## Search among crystals of space group I4_1/amd for a target band gap

Among 14 crystals of space group I4_1/amd, which one has a band gap of 2.3 eV, within 0.2 eV? PBE+D3(BJ) calculations in VASP are run for one candidate at a time. The mean atomic mass of each candidate is already known:

```
candidate	mean atomic mass (u)
In2Te3	122
Sn	119
HgBr	140
SiO2	20
MnO2	29
CuBr	72
AuO2	76
CaZnO2	34
H2O	6
ZrSe2	83
CuCl	49
NaBiS2	74
NaI	75
AuCl	116
```

For crystals of space group I4_1/amd, earlier results indicate that the band gap is mostly smaller where the mean atomic mass is higher. The search uses this to decide which candidate to try.

1. Starting with Sn gives a band gap of 0.0 eV.
2. The result is below the target. CuBr has a lower mean atomic mass (72 u) and is tried next. It gives 1.3 eV.
3. By a straight line through the two latest results, the target lies near a mean atomic mass of 36 u. CaZnO2 is closest among the rest, at 34 u, and gives 2.4 eV.

This crystal meets the target. Done.